# Adjustment of biaxial strain in the (001) plane to set the band gap of Zr3TiO8 (I-42m)

This section finds, by mBJ calculations in VASP, the biaxial strain in the (001) plane at which the band gap of Zr3TiO8 (I-42m) comes within 0.01 eV of 4.38 eV. The calculations used structures previously relaxed with HSE06. Calculations are available only at -0.8, 0, +0.8 and +1.6 %.

At +0.8 %, the calculation yields 4.34 eV. The result lies below the target. To find out which way the value moves, a run at +1.6 % is made, giving 4.30 eV. The straight line through the previous two results meets the target at roughly 0.00 %, so the next run is at 0 %, the closest setting available. It gives 4.38 eV. This is within the tolerance of the target, and the search ends.